Among 8 crystals that contain niobium, which reaches a density of 6.196 g/cm³ to within 0.300 g/cm³? UPET 0.3.1 calculations with PET-OMat-S, one candidate at a time, will tell. The mean atomic mass of each candidate is already known:

```
candidate    structure  mean atomic mass (u)
Ta4Nb4PC7         Imm2                 75.65
NbW2Mo3           Cmm2                124.74
Ti3NbO8           Immm                 30.37
ZrNbRu2Si2          Pm                 73.74
Zr2TaNbC2N2         Pm                 63.54
HfTi2NbSi4        Pmmm                 59.93
CaSc2NbO6          R32                 31.89
NbPt              Pmma                143.99
```

In earlier results for crystals that contain niobium, mean atomic masses and densities mostly rise together: a higher mean atomic mass, a higher density. The selection follows this trend.

First run: Zr2TaNbC2N2, giving 8.933 g/cm³. Above the target. Next is CaSc2NbO6, whose mean atomic mass is lower at 31.89 u, with a result of 4.151 g/cm³. Below the target. Next is HfTi2NbSi4, whose mean atomic mass is higher at 59.93 u, with a result of 6.274 g/cm³. This crystal matches the target value 6.196 g/cm³, so the search stops after three runs.